A search was made among 12 crystals of space group R-3 that contain nitrogen for a volume per atom of 24.4 Å³, within 0.7 Å³, with each candidate calculated in turn using PBE in VASP.

The following table gives the mean atomic mass of each candidate, which was known before the search began.

| candidate | mean atomic mass (u) |
|---|---|
| RbAuC2N2 | 55.75 |
| Li16Sb2N8O | 17.87 |
| Li16Ta2N8O | 22.26 |
| Li16Nb2N8O | 15.74 |
| CsAuC2N2 | 63.65 |
| Li2FeOsN6 | 34.40 |
| RbAgC2N2 | 40.90 |
| KSbN2O8 | 26.41 |
| CaLi3MnN3 | 19.73 |
| NaAuC2N2 | 45.33 |
| NaLiN2O6 | 15.39 |
| KAuC2N2 | 48.02 |

For crystals of space group R-3 that contain nitrogen, previous results indicated that the mean atomic mass and the volume per atom mostly rose together, those with a higher mean atomic mass having a larger volume per atom. This informed the selection. NaAuC2N2 was calculated first, and its volume per atom was found to be 18.5 Å³. Being too low, the result led to the choice of RbAuC2N2, a crystal with a higher mean atomic mass of 55.75 u, which yielded 27.3 Å³. A linear estimate based on the last two results gave a mean atomic mass of about 52.32 u. The candidate KAuC2N2, with 48.02 u, was closest and resulted in 24.1 Å³. With this result the search was complete, as the crystal met the target.